For ZnTe (P6_422), the share of Zn replaced by Hg is to be found at which the lattice parameter c equals 9.92 Å within 0.01 Å. Runs are made with HSE06 in the unnamed code. Runs are limited to the following settings: 0, 3.7, 8.33 and 16.67 %.

At 3.7 %, a value of 9.75 Å is obtained. This is too low. Since one run does not show which direction to take, a second run is made at 0 %, giving 9.73 Å. Since the last step increased the distance to the target, the search is turned to 8.33 %, where 9.78 Å is obtained. Since the target was approached but not reached, the search is continued to 16.67 %, where 9.92 Å is obtained. With this result inside the tolerance, the search is complete after four runs.